Which biaxial strain in the (001) plane gives Ag2AuPd (Pmm2) a volume per atom of 16.15 Å³? A result within 0.02 Å³ counts as a hit. Runs are made with EAM in LAMMPS. The calculations can be done only at -3, -2, -1 and 0 %.

We begin with 0 %. This gives 16.30 Å³.

The last result was too high. The next step follows from the fact that stretching a crystal usually gives it more volume. We therefore try -1 %. The run gives 16.16 Å³.

The result agrees with 16.15 Å³ within the tolerance. The search ends after two runs.